Screening of crystals that contain gallium for a target mean nearest-neighbour distance

The question addressed is which of 12 crystals that contain gallium has a mean nearest-neighbour distance of 2.5923 Å, within 0.0300 Å. The mean nearest-neighbour distance is calculated one candidate at a time with PBEsol in VASP.

Each candidate is listed below with its mean atomic mass, which was known beforehand.

| candidate | structure | mean atomic mass (u) |
|---|---|---|
| GaIn3SbAs3 | Pm | 95 |
| Sc2GaN3 | Cm | 34 |
| Al3GaSb2As2 | P-4m2 | 68 |
| Ca3GaN3 | P4/mmm | 33 |
| GaAuAsP | Pmm2 | 93 |
| Sc2V2AlGaAs2 | P2_1 | 55 |
| Ga2InTl3C3 | P-62m | 100 |
| Ga7InP8 | P3m1 | 53 |
| YGaN2 | Cm | 47 |
| ZrGa3 | I4/mmm | 75 |
| GaTlTe2 | R-3m | 132 |
| GaAgTeS | P3m1 | 84 |

The selection is guided by a trend seen in earlier results for crystals that contain gallium: where the mean atomic mass is higher, the mean nearest-neighbour distance is mostly larger as well.

A first calculation was made for GaTlTe2, giving 2.9576 Å.

That is too high, so the next candidate should have a lower mean atomic mass: GaIn3SbAs3, with a mean atomic mass of 95 u. It gives 2.5801 Å.

Since this crystal meets the target, it is taken as the result of the search, which required two runs.